### Bulk modulus screening across crystals that contain palladium

Target: bulk modulus equal to 192 GPa within 5 GPa, among 13 crystals that contain palladium. Method PBEsol, code VASP, one candidate per run. Known formation energies from earlier calculations, per candidate:

| candidate | formation energy (eV/atom) |
|---|---|
| AlPd3 (Cu3Au type) | −0.629 |
| BaPd2SbP (P4mm) | −0.750 |
| Zn2Cu3Pd (P-3m1) | −0.162 |
| PdRuSi2 (P4/mmm) | −0.480 |
| YPd3B (Pm-3m) | −0.634 |
| Li3ScPd4 (Im-3m) | −0.552 |
| LiZrAlPd (F-43m) | −0.651 |
| Pd3PtAs8 (R-3) | −0.408 |
| LuInPd2 (Heusler) | −0.836 |
| PdPtSe2 (P-3m1) | −0.212 |
| CsRbPdCl6 (F-43m) | −1.267 |
| PdBiSe (P2_13) | −0.396 |
| CuPd3 (I4/mmm) | −0.053 |

The choice is guided by earlier results for crystals that contain palladium, where a higher formation energy mostly came with a higher bulk modulus.

The calculated bulk modulus of PdBiSe, the first candidate, is 95 GPa.

The result is too low. CuPd3, whose formation energy is −0.053 eV/atom and so higher, gives 194 GPa.

That is close enough to 192 GPa to be within the tolerance, so this crystal is the one sought.